Among 8 crystals that contain indium, we looked for a crystal whose density of states near the Fermi level came to 0.43 states/eV per atom, to within 0.01 states/eV per atom, running PBE in CP2K 2026.2 for one candidate at a time. We did not relax the structures in these runs. That had been done beforehand with rev-vdW-DF2.

The mean atomic mass of every candidate was already known and was listed as follows.

| candidate | mean atomic mass (u) |
|---|---|
| InAgSi (I4mm) | 83.6 |
| InCuSi (I4mm) | 68.8 |
| ScInPI (P-6m2) | 79.4 |
| InBSbP (R3m) | 69.6 |
| ScInBiI (P-6m2) | 123.9 |
| Ga2In2SbN3 (P3m1) | 66.6 |
| InAuSi (I4mm) | 113.3 |
| InNiSi (I4mm) | 67.2 |

Earlier results for crystals that contain indium showed that those with a higher mean atomic mass mostly had a higher density of states near the Fermi level. We used that to guide the choice.

We started with ScInPI, which gave 0.32 states/eV per atom. That was too low, so the next crystal had a higher mean atomic mass. It was InAgSi, with 83.6 u, and it gave 0.42 states/eV per atom. This was the crystal we wanted, so we stopped there.